We look for the pressure at which SnSiO4 (Pmmm) has a mean nearest-neighbour distance of 1.865 Å, within 0.002 Å, and run rigid-ion Morse calculations in LAMMPS 22 Jul 2025 to find it. For this question, the data set offers runs at 0, 5, 10 and 20 GPa and nowhere else.

We start at 0 GPa and obtain 1.883 Å. Because the value is too high and pressure usually brings the atoms closer together, the search chooses 5 GPa next. That run returns 1.869 Å. The last step goes the right way but not far enough, so the next run moves on to 10 GPa. It gives 1.857 Å. Between 5 GPa and 10 GPa the result passes the target of 1.865 Å, but both values stay outside the tolerance and no further setting is available. The best result is 1.869 Å, at 5 GPa. A straight line through the two results reaches the target at about 6.7 GPa.